Calculations with PBEsol in VASP were used to determine at which pressure the density of SrRuO3 (cubic perovskite) came to 6.615 g/cm³, within 0.020 g/cm³. The calculations were restricted to the settings 0, 2.5, 5, 7.5 and 10 GPa, and no other values were accessible.

The first run, at 2.5 GPa, gave 6.656 g/cm³. Because pressure raises the density, and the value obtained so far was too high, the appropriate next setting was 0 GPa. It gave 6.572 g/cm³. The target of 6.615 g/cm³ lay between the results for 0 GPa and 2.5 GPa, which were neighbouring settings, but neither result was within the tolerance. The closer of the two was 2.5 GPa, with 6.656 g/cm³. A straight line between the two results reached the target at about 1.3 GPa.